This workflow searches 8 crystals of space group Pmmm for one whose net spin moment per atom equals 1.12 μB to within 0.03 μB, calculating candidates one after another with revTPSS in VASP. These calculations start from structures relaxed in a preceding step with PBEsol. Earlier calculations already provide the density of states near the Fermi level for every candidate, and these values are collected in the following table.

```json
[
  {"candidate": "FeCoNiPt", "DOS within 0.2 eV of the Fermi level (states/eV per atom)": 0.555},
  {"candidate": "Ni3Au", "DOS within 0.2 eV of the Fermi level (states/eV per atom)": 1.264},
  {"candidate": "Co2PdPt", "DOS within 0.2 eV of the Fermi level (states/eV per atom)": 0.951},
  {"candidate": "Co4PdPt3", "DOS within 0.2 eV of the Fermi level (states/eV per atom)": 0.941},
  {"candidate": "FeCoAuPd", "DOS within 0.2 eV of the Fermi level (states/eV per atom)": 0.761},
  {"candidate": "MnFeCoNi", "DOS within 0.2 eV of the Fermi level (states/eV per atom)": 1.225},
  {"candidate": "FeCoNiPd", "DOS within 0.2 eV of the Fermi level (states/eV per atom)": 0.507},
  {"candidate": "Ni3Pd", "DOS within 0.2 eV of the Fermi level (states/eV per atom)": 1.455}
]
```

Since, among crystals of space group Pmmm, the net spin moment per atom has mostly been smaller where the density of states near the Fermi level is higher, the workflow takes this into account when choosing the next candidate. For FeCoNiPd, the first crystal calculated, the net spin moment per atom is 1.41 μB. With the last result too high, FeCoAuPd is chosen next for its higher density of states near the Fermi level of 0.761 states/eV per atom. Its calculation gives 1.32 μB. A linear estimate based on the last two results points to a density of states near the Fermi level of about 1.325 states/eV per atom, so Ni3Au, whose density of states near the Fermi level of 1.264 states/eV per atom is nearest among those left, is calculated next. It gives 0.45 μB. From the last two points, a linear estimate suggests a density of states near the Fermi level of roughly 0.877 states/eV per atom. The candidate nearest to this is Co4PdPt3, with 0.941 states/eV per atom, and its result is 1.13 μB. This crystal is therefore the one the search was looking for, and the search ends after four runs.